Finding a target volume per atom among crystals that contain arsenic

The aim is to find, among 8 crystals that contain arsenic, one with a volume per atom of 15.94 Å³, within 0.50 Å³. Candidates are calculated one by one with PET-MAD-S 1.6 in UPET. Known values of mean atomic mass for the candidates:

| candidate | mean atomic mass (u) |
|---|---|
| Al3In2As3P2 (R3m) | 59.7 |
| MgIn2SnAs4 (P1) | 84.0 |
| Al2SbAs (P3m1) | 62.7 |
| Al5GaAs6 (P3m1) | 54.5 |
| GaInBiAs (P-4m2) | 117.1 |
| BaAgRhAs2 (I-4m2) | 99.6 |
| Al2Ga2AsN3 (Pm) | 38.8 |
| Ge3As4 (P31c) | 73.9 |

In earlier results for crystals that contain arsenic, the volume per atom is mostly larger when the mean atomic mass is higher. This is used to choose the next candidate.

Run 1 is GaInBiAs. Its volume per atom is 30.15 Å³. This is too high, so the next candidate has a lower mean atomic mass: Al5GaAs6, with 54.5 u. It gives 22.93 Å³. The result exceeds the target. Next is a crystal with a lower mean atomic mass, Al2Ga2AsN3 (38.8 u), which gives 13.17 Å³. The search stops here with no match. For the mean atomic mass, the results so far and the search rule give a range of 38.8 u to 54.5 u, which contains no untried candidate. In total, three runs were made, and the closest was Al2Ga2AsN3 with 13.17 Å³.